### Screening crystals that contain indium for a target band gap

The question was which of 11 crystals that contain indium had a band gap of 1.106 eV, within 0.090 eV. The band gap was calculated for one candidate at a time with PBE in VASP.

Values of formation energy from earlier calculations were available for all candidates and are given below.

```
candidate    structure  formation energy (eV/atom)
AlGa3In2N6          Pm                     -0.3504
Ti2InFe4As        R-3m                     -0.2597
LiInO2            R-3m                     -1.7191
BaTaInSi2         Cmmm                     -0.0316
ScInO3              Cm                     -2.4764
Sc2Ga3InN6          Cm                     -0.5372
In2Ag8AuSb        Amm2                     -0.0065
Sc2InN3         I4/mmm                     -1.1316
LuIn2N3           Immm                     -0.3730
InTl2AgCl6       P-3m1                     -0.9728
Ga2In3Sb4As         Cm                     -0.1382
```

Earlier results for crystals that contain indium showed that those with a higher formation energy mostly had a smaller band gap, and this guided the choice of candidates. The search began with LuIn2N3, which gave 0.227 eV. The result was too low, so a crystal with a lower formation energy was taken next: InTl2AgCl6, whose formation energy is -0.9728 eV/atom. It gave 2.789 eV. A straight line through the last two results put the target at a formation energy of about -0.5788 eV/atom. Of the remaining candidates, Sc2Ga3InN6 came nearest, at -0.5372 eV/atom, and it gave 1.110 eV. Sc2Ga3InN6 met the target with 1.110 eV, after three runs.